Finding the share of Ru replaced by Ge that gives TiRu3O8 (Immm) a chosen lattice parameter c

The question here is at which share of Ru replaced by Ge the lattice parameter c of TiRu3O8 (Immm) reaches 6.3980 Å, within 0.0070 Å. We answer it with PBE calculations in VASP. Only the settings 0, 33.3, 66.7 and 100 % can be computed, and the search is restricted to these values.

The search begins at 66.7 %, with a result of 6.4197 Å. The result lies above the target, but a single run says nothing about the direction. A second run at 0 % gives 6.6040 Å.

We reverse direction and run at 100 %, which gives 6.3840 Å. Between the neighbouring settings 66.7 % and 100 % the result crosses the target of 6.3980 Å, but neither run is within the tolerance. We therefore report the closer one, 100 %, with 6.3840 Å. A straight line through the two results suggests the target lies at about 87 %.